### Finding the pressure at which ZnHgSeS (R3m) reaches a target maximum zone-centre phonon frequency without LO shift

Our aim is to find the pressure at which ZnHgSeS (R3m) has a maximum zone-centre phonon frequency without LO shift of 266.3 cm⁻¹, within 1.0 cm⁻¹. To this end we carry out a series of PBE calculations in VASP 6.6.1. The only settings at which we can run the calculation are 0, 1, 2 and 4 GPa.

The search opens with a run at 1 GPa, which gives 260.1 cm⁻¹. This is too low, and a single run does not tell us which way to move, so we make a second run at 4 GPa. It gives 278.6 cm⁻¹. If we draw a straight line through the last two results, it meets the target at roughly 2.0 GPa. We therefore run at 2 GPa, the closest setting available, and obtain 266.6 cm⁻¹. The result therefore lies close enough to the target of 266.3 cm⁻¹, and we stop after three runs.